Finding the share of Bi replaced by Sb that gives BiBrO (P4/nmm) a chosen density

We want to find the share of Bi replaced by Sb at which BiBrO (P4/nmm) has a density of 7.148 g/cm³, give or take 0.100 g/cm³. To do so, we run calculations with PBE+D3(BJ) in VASP 6.6.1. It helps to keep in mind that the calculations cover just 0, 25, 50, 75 and 100 %, and nothing beyond these settings.

A first calculation at 100 % yields 6.076 g/cm³. The first run already used a setting at one end of the available range, and its result came out too low. That leaves only settings on one side to try, so the next run uses 75 %. It gives 6.590 g/cm³.

Drawing a straight line through the two most recent results points to about 48 %. We take the closest setting, 50 %, and get 7.083 g/cm³. That result lies within the tolerance, and the search ends here, after three runs.